# Locating the share of N replaced by C at which HfN (rock salt) attains a given lattice parameter a

Calculations with PBEsol in VASP 6.6.1 are used to locate the share of N replaced by C at which the lattice parameter a of HfN (rock salt) reaches 3.207 Å to within 0.004 Å. Runs are limited to 0, 33.3, 66.7 and 100 %, and no intermediate settings are available.

The first run, at 66.7 %, gives 3.234 Å. This is too high, and a single run does not show which way to go, so a second run is made at 0 %. It gives 3.175 Å. A linear estimate from the last two results places the target near 36 %. We therefore run at 33.3 %, the closest available setting, and obtain 3.207 Å. The deviation from the target is now within the tolerance. In all, three runs were made.

The following table collects all of these runs in the sequence in which they were performed.

```
share replaced (%)  a (Å)
66.7                3.234
0                   3.175
33.3                3.207
```